**What biaxial strain in the (001) plane brings the volume per atom of SiO2 (rutile) to a target value**

The question is at which biaxial strain in the (001) plane the volume per atom of SiO2 (rutile) reaches 8.250 Å³, within 0.020 Å³. I answered it with calculations using MACE-MPA-0 in MACE. Keep in mind that calculations could only be done for -2, -1, 0, +1 and +2 %.

At 0 %, the first calculation comes out at 8.121 Å³. Here the physics helps: stretching a crystal usually gives it more volume. With the current value too low, the search moves to +1 %, giving 8.240 Å³. With that, the target is met within tolerance and no further runs are needed.